Target: a band gap of 6.6 eV, within 0.3 eV. Candidates: 15 crystals that contain caesium. Method: HSE03 in VASP 6.6.1, one crystal per run. Keep in mind that the geometries come from an earlier relaxation with r2SCAN. We already have the mean atomic mass for all candidates, as listed here.

```
candidate                  mean atomic mass (u)
CsLaSe2 (R-3m)                           107.44
CsScSe2 (R-3m)                            83.95
CsCu2Br3 (Cmcm)                           83.29
CsMgF3 (cubic perovskite)                 42.84
CsYSe2 (R-3m)                             94.94
Cs4CdNi3F12 (R-3m)                        52.41
CsCaF3 (cubic perovskite)                 46.00
Cs2SnI4BrCl (I4mm)                       111.94
Cs4MnNi3F12 (R-3m)                        49.53
CsZnF3 (cubic perovskite)                 51.06
Cs2PdI6 (I4/mmm)                         125.96
Cs4Ni3HgF12 (R-3m)                        56.81
CsCoCl3 (P6_3/mmc)                        59.64
CsMgCl3 (P6_3/mmc)                        52.71
CsCdF3 (cubic perovskite)                 60.46
```

In earlier results for crystals that contain caesium, candidates with a higher mean atomic mass mostly showed a smaller band gap. That trend guides the selection here.

1. We start with CsMgF3. It gives 8.8 eV.
2. Too high. We move to a crystal with a higher mean atomic mass, namely CsCdF3 (60.46 u), which gives 5.1 eV.
3. The last two results, joined by a straight line, indicate a mean atomic mass of about 53.32 u. The next candidate is therefore CsMgCl3, whose mean atomic mass of 52.71 u is closest, and the calculation gives 6.4 eV.

This is close enough to the target, and the search among the candidates ends here after three runs.